# The share of Br replaced by Cl required for a chosen lattice parameter a in CuBr (zinc blende)

Question: at which share of Br replaced by Cl does the lattice parameter a of CuBr (zinc blende) reach 5.30 Å, within 0.01 Å? We answer it with calculations using PBEsol in VASP 6.6.1. The available settings are 0, 25, 50, 75 and 100 %. There are no runs at any other setting.

Starting point: 25 %, which gives 5.52 Å. Too high, and one run alone gives no direction. At 75 % the result is 5.37 Å. A linear estimate from the last two runs gives about 98 %. The closest available setting is 100 %, and it gives 5.30 Å. That meets the target of 5.30 Å within the tolerance, which ends the search.

Here are all the runs from above, in the order they were done.

```
share replaced (%)  a (Å)
25                   5.52
75                   5.37
100                  5.30
```